**Determination of the biaxial strain in the (0001) plane at which HfSe2 (R-3m) attains a prescribed in-plane stress**

Runs at different values of the biaxial strain in the (0001) plane were performed with rev-vdW-DF2 in VASP 6.6.1 in order to bring the in-plane stress of HfSe2 (R-3m) to -2.32 GPa, within 0.40 GPa. The set of settings for which runs are possible is limited to -3, -1.5, +1.5 and +3 %.

The first calculation, at +1.5 %, gives 1.90 GPa. Because more stretching needs more tensile stress, and the current value is too high, the search was moved to -3 %. There, -4.11 GPa was obtained. A straight line through the last two results reaches the target at about -1.7 %. The nearest available setting, -1.5 %, gives -2.14 GPa. The target value, -2.32 GPa, is thus reached within the tolerance, and the search was stopped.

The calculations discussed in this section are collected below, listed in the order in which they were made.

```
strain (%)	in-plane stress (GPa)
1.5	1.90
-3	-4.11
-1.5	-2.14
```